### Screening films with (110) faces that contain nitrogen for a target ionisation energy

The task is to find, among 11 films with (110) faces that contain nitrogen, a crystal whose ionisation energy is 4.11 eV, with a tolerance of 0.10 eV. Each candidate is calculated in turn using HSE06 in VASP 6.6.1. Before these calculations, the structures were relaxed with r2SCAN. Each candidate's band gap, known from earlier work of this kind, is given in the table that follows.

| candidate | crystal structure | film | band gap (eV) |
|---|---|---|---|
| CuPN2(110) | I-42d | 9.3 Å | 3.00 |
| CuSi2N3(110) | Cmc2_1 | 9.5 Å | 3.51 |
| ScInN2(110) | P4/mmm | 4.6 Å | 0.68 |
| GaN(110) | rock salt | 7.5 Å | 0.25 |
| ScAlN2(110) | P4/mmm | 6.4 Å | 2.28 |
| InN(110) | zinc blende | 14.1 Å | 0.91 |
| ScN(110) | zinc blende | 5.1 Å | 1.98 |
| YN(110) | rock salt | 6.9 Å | 1.71 |
| AlN(110) | zinc blende | 12.4 Å | 3.99 |
| Al7As5N2(110) | – | 14 Å, N at the surface | 0.55 |
| NbN(110) | I4_1md | 7.1 Å | 0.54 |

Among films with (110) faces that contain nitrogen, a larger band gap has mostly gone together with a higher ionisation energy in earlier results, and this is used to choose among the candidates.

For the first candidate, ScN(110), the ionisation energy comes out at 4.00 eV. The result is below the target. We therefore move to a larger band gap and take ScAlN2(110) (2.28 eV), which gives 4.21 eV. This crystal meets the requirement, and the search is complete.